It is asked which of 12 crystals of three elements has a minimum direct gap of 4.993 eV, within 0.200 eV. The minimum direct gap is calculated with r2SCAN in VASP 6.6.1 for one candidate at a time. The crystal structures had been relaxed beforehand with PBEsol. The table below lists the known mean atomic mass of each candidate.

```
candidate  structure  mean atomic mass (u)
LaYO3           P3m1                 55.16
Na2SnO3         Cmcm                 35.45
AgAsF4          Cmmm                 43.13
CaZnO2          C2/m                 34.36
SiGeO4          P2_1                 27.45
InTlS2      P6_3/mmc                 95.83
Sc3InO6           R3                 34.57
TaNbO5          I4mm                 50.55
BaSrF4        P4/mmm                 50.16
AlIn3As4        P3m1                 83.89
Sc3InO6           Cm                 34.57
Pb3SeS2        P-3m1                127.45
```

For crystals of three elements, a higher mean atomic mass has mostly been found to go with a smaller minimum direct gap in earlier results, and the choice of the next candidate is guided accordingly.

For the first candidate, TaNbO5, the calculation gives 1.733 eV. The value is too low. The next candidate is therefore SiGeO4, whose mean atomic mass is lower, at 27.45 u, and for which 4.873 eV is obtained. This crystal is therefore the one that was sought, and the search ends.